Task: find the biaxial strain in its plane at which the ionisation energy of BiSbTe3 (single layer) reaches 5.168 eV, within 0.008 eV. Each trial is a PBE calculation in GPAW. Before these calculations, the structures had been relaxed with another method, PBEsol. Runs can only be set up at the following settings: 0, +0.75, +1.5 and +3 %.

The search begins at +1.5 %, which gives 5.207 eV. With the result above the target and only one run done, the direction is unclear. A run at +3 % gives 5.278 eV.

From a linear estimate based on the last two runs, the target lies near +0.68 %. The closest setting we can use is +0.75 %, giving 5.164 eV. This result lies within the tolerance, and the search ends here.

The table below lists every run described above, in the order in which they were made.

```
strain (%)  ionisation energy (eV)
1.5                          5.207
3                            5.278
0.75                         5.164
```